# Dependence of the Fermi velocity of PtSn (NiAs type) on strain along [11-20] under uniaxial stress

At which strain along [11-20] under uniaxial stress does the Fermi velocity of PtSn (NiAs type) come to 9.420 ×10⁵ m/s, within 0.006 ×10⁵ m/s? This is determined from PBE calculations carried out in the unnamed plane-wave code. Within the present scheme, calculations are possible exclusively at -2, -1, 0, +1 and +2 %.

The first run, at 0 %, gives 9.456 ×10⁵ m/s. The value exceeds the target. Since one run does not indicate the direction of change, a second calculation is made at +1 %. It gives 9.435 ×10⁵ m/s. From a linear estimate based on the last two runs, the target lies at about +1.7 %. The next run is therefore made at +2 %, the nearest available setting, and gives 9.419 ×10⁵ m/s. This value meets the target of 9.420 ×10⁵ m/s within the tolerance, and no further run is needed.